### Search over biaxial strain in the (11-20) plane for a chosen density of Zr3Al3C5 (P6_3/mmc)

Question: at which biaxial strain in the (11-20) plane does the density of Zr3Al3C5 (P6_3/mmc) reach 5.272 g/cm³, within 0.010 g/cm³? I answer it with PET-OMat-S calculations in UPET. Runs are possible at -3.6, -2.4, -1.2 and 0 % only, so I have to work with those points.

First run at −3.6 %: 5.369 g/cm³. Stretching a crystal usually lowers its density. With the current value too high, that points me to −2.4 %, and the run there gives 5.277 g/cm³. That is inside the tolerance, and I need no further runs.